This section searches for the biaxial strain in the (0001) plane at which MgMoN2 (P6_3/mmc) has a density of 6.498 g/cm³, within 0.010 g/cm³. The runs use CHGNet 0.3.0+D3(BJ) in the chgnet package. No values are stored for settings other than -1.5, 0, +1.5 and +3 %.

At 0 %, the starting run gives 6.420 g/cm³. It is known that stretching a crystal usually lowers its density. With the current value too low, the next setting is −1.5 %, and it gives 6.491 g/cm³. That result is close enough to 6.498 g/cm³, and the search stops after two runs.